I look for the biaxial strain in the (110) plane that gives HfNbPb2O6 (P4/mmm) a volume per atom of 13.684 Å³, within 0.020 Å³. Method: PBEsol, run in VASP 6.6.1. Only -1.2, 0, +1.2 and +2.4 % can be computed, so I stay with those.

The first run, at +2.4 %, gives 13.841 Å³. The value so far is too high. Since stretching a crystal usually gives it more volume, I moved to 0 %, which gave 13.521 Å³. From a straight line through the last two runs: about +1.2 %. Next run at +1.2 %, the closest I can use. Result: 13.680 Å³. This result is within the tolerance, so no further runs are needed.